**A screen of crystals that contain tin for a given Debye temperature**

This record asks which of 15 crystals that contain tin has a Debye temperature of 360.51 K, to within 30.00 K. The Debye temperature is calculated for one candidate at a time with LDA in CP2K.

Values of mean nearest-neighbour distance from earlier calculations are listed for every candidate below.

```
candidate	structure	mean nearest-neighbour distance (Å)
Si3Sn	P3m1	2.395
Si4GeSn3	P2	2.454
Si3SnC4	P-43m	1.920
Sc3SnB	Pm-3m	2.464
ZnSn3S4	Pm-3m	2.770
SnC7	P-43m	1.687
Cd2Sn2TeSe3	P4/mmm	2.908
GeSnTeSe	P4/mmm	2.939
PbSnS2	P4/mmm	2.875
Sn2CO6	C2	1.620
ZnCdSn2Sb4	I-4	2.677
Ge2Sn4Te3Se3	P2/m	2.957
ZnSnTeSe	Pm	2.540
Si6SnC	R3m	2.142
CdSnP2	I-42d	2.501
```

For crystals that contain tin, earlier results link a larger mean nearest-neighbour distance to a lower Debye temperature in most cases, so candidates were chosen with this in mind.

The search begins with Si3Sn, whose Debye temperature comes out at 420.61 K. To bring the value down, a candidate with a larger mean nearest-neighbour distance is needed. CdSnP2, whose mean nearest-neighbour distance is 2.501 Å, gives 296.14 K. Draw a straight line through the last two results. It reaches the target near a mean nearest-neighbour distance of 2.446 Å. The closest remaining candidate is Si4GeSn3 (2.454 Å), and it gives 352.05 K. The search ends with this crystal, whose result is within the tolerance.